At what biaxial strain in the (11-20) plane does the density of AlPO4 (P3_121) reach 2.52 g/cm³, within 0.01 g/cm³? We answer this with PBE calculations in Quantum ESPRESSO. The settings open to us are limited to -2.4, -1.6, -0.8 and 0 %.

At -0.8 % the result is 2.49 g/cm³.

The current value is too low. As stretching a crystal usually lowers its density, -1.6 % is the sensible next step, and it gives 2.52 g/cm³.

That meets the tolerance, and the search finishes after two runs.